We calculate the mean nearest-neighbour distance of HfSn3O8 (Pmmm) with PBE in SIESTA at several values of the biaxial strain in the (010) plane until it equals 2.136 Å within 0.002 Å. The calculations can be run at 0, +1.5, +3 and +4.5 % and at no other setting.

First, at +1.5 %, the result is 2.116 Å. The value is too low. Since stretching a crystal usually moves its atoms apart, the next setting is +4.5 %, which gives 2.136 Å. This matches 2.136 Å within the tolerance. The search ends after two runs.